Finding a crystal of the desired band gap among crystals that contain selenium

In this section, 15 crystals that contain selenium were searched for one with a band gap of 1.58 eV to within 0.10 eV. The runs were made one after another with PBEsol0 in PySCF. The crystal structures had been relaxed beforehand with PBE.

Before the search, the mean atomic mass of every candidate was available. These values are listed in the table that follows.

```
candidate           mean atomic mass (u)
Cd4SeS3 (Pmm2)                        78
Hg2TeSe (P3m1)                       152
ZnCdSeS (Pm)                          72
ZnSe (zinc blende)                    72
Zn2TeSe (P3m1)                        84
Zn2SeS (R3m)                          60
ZnCdHg2SeS3 (Pmm2)                    94
Ge3PbTeSe3 (Cm)                       99
Cd2HgSe3 (P3m1)                      110
Hg2SeS (P-4m2)                       128
Ge2SeS (Pmm2)                         64
Pb2SeS (Pmm2)                        131
Pb2TeSe (P3m1)                       155
SnPbSe2 (R-3m)                       121
GePb3TeSe3 (Cm)                      132
```

The selection was guided by earlier results for crystals that contain selenium, in which the band gap was mostly smaller where the mean atomic mass was higher.

The first crystal calculated was Zn2SeS. Its band gap came out at 2.80 eV. As the value was above the target, Ge3PbTeSe3 was calculated next, having a higher mean atomic mass, 99 u. It gave 1.37 eV. By a linear estimate through the last two results, the target lay at a mean atomic mass of about 93 u. Of those not yet calculated, ZnCdHg2SeS3, at 94 u, came closest. It gave 1.41 eV. The result fell short of the target, and a candidate with a lower mean atomic mass was chosen, Zn2TeSe at 84 u. This gave 1.60 eV. This result met the target of 1.58 eV within the tolerance, so the crystal sought had been identified after four runs.